Aim of this experiment: find, among 12 crystals of four elements, one with a formation energy of -1.695 eV/atom (tolerance 0.100 eV/atom). Method: r2SCAN in VASP 6.6.1, one candidate after the other. Previous calculations provide the mean nearest-neighbour distance of all candidates, and we summarise them in the table that follows.

| candidate | structure | mean nearest-neighbour distance (Å) |
|---|---|---|
| ZnCdSn2O6 | R3 | 2.06 |
| Ti2FeNiO6 | R3 | 1.92 |
| HfTi2W3N6 | P3m1 | 2.17 |
| Li6VBr4Cl4 | I4/mmm | 2.57 |
| ZnIn2GeO6 | P4/mmm | 2.00 |
| Co3NiSi3Ge | R3 | 2.31 |
| Ge4TeSeS2 | C2/m | 2.72 |
| Ca2ScRuO6 | C2/m | 2.04 |
| Al2InBAs4 | Cm | 2.30 |
| SrZrAl2O6 | R32 | 1.96 |
| TaWMoC2 | R3m | 2.14 |
| K4ZnHgCl8 | Pm | 2.60 |

The choice is guided by earlier results for crystals of four elements. In those, crystals with a larger mean nearest-neighbour distance mostly show a higher formation energy.

We begin with Ti2FeNiO6. Result: -2.541 eV/atom. Since we are below the target, we move to a larger mean nearest-neighbour distance. HfTi2W3N6, at 2.17 Å, gives -0.963 eV/atom. A straight line through the last two results puts the target at a mean nearest-neighbour distance of about 2.05 Å. Of the remaining candidates, Ca2ScRuO6 (2.04 Å) comes nearest. It gives -2.778 eV/atom. Joining the two latest results by a straight line, we expect the target near a mean nearest-neighbour distance of 2.12 Å. We take TaWMoC2, whose mean nearest-neighbour distance of 2.14 Å is nearest, and obtain -0.157 eV/atom. Linear estimate from the last two points: a mean nearest-neighbour distance of about 2.08 Å. The closest remaining candidate is ZnCdSn2O6, at 2.06 Å, and it yields -1.698 eV/atom. This crystal is therefore the one we were looking for, and the search ends after five runs.